**Finding the pressure that gives HfTiO4 (I-4m2) the wanted band gap**

For HfTiO4 (I-4m2), we search for the pressure that gives a band gap of 2.237 eV, within 0.006 eV. Each run uses LDA in Quantum ESPRESSO. We can run the calculations only at 0, 5, 10 and 20 GPa.

Our first run uses 0 GPa and returns 2.267 eV.
We begin at the edge of the range and get a value that is too high. This leaves one direction open, so we continue with 10 GPa and obtain 2.233 eV.
With 2.233 eV at 10 GPa, the search ends after two runs.
Interpolation between the runs places an exact 2.237 eV at roughly 8.82 GPa.